The task is to find the biaxial strain in the (100) plane at which the volume per atom of MgZnO2 (P4/mmm) reaches 9.72 Å³, within 0.01 Å³. Calculations with PBE in VASP 6.6.1 answer this. Calculations are available only at -2.25, -1.5, -0.75 and 0 %.

A first calculation at 0 % yields 9.91 Å³.

A result that is too high calls for a change of setting. The change is chosen because stretching a crystal usually gives it more volume. -1.5 % is taken next. It yields 9.72 Å³.

This value is close enough to the target. The search is complete.